### Strain along [11-20] under uniaxial stress as a control on the mean nearest-neighbour distance of NbCo6Mo (P-6m2)

At which strain along [11-20] under uniaxial stress does the mean nearest-neighbour distance of NbCo6Mo (P-6m2) come to 2.440 Å, within 0.004 Å? Calculations with PBE in VASP 6.6.1 are used to answer this. Runs are possible at -3.6, -2.4, -1.2 and 0 % only, so the answer has to be one of these settings.

At −1.2 %, the first run yields 2.471 Å. With the value too high, the choice of the next setting follows from the fact that stretching a crystal usually moves its atoms apart. It is −2.4 %, with a result of 2.452 Å. According to a straight line through the two latest runs, the target should be met near −3.2 %. The nearest setting, −3.6 %, gives 2.430 Å. The search ends without a match. Settings −3.6 % and −2.4 % are neighbours and their results bracket 2.440 Å, yet both fall outside the tolerance. Of the two, −3.6 % comes closest at 2.430 Å. Linear interpolation puts the target at about −3.1 %.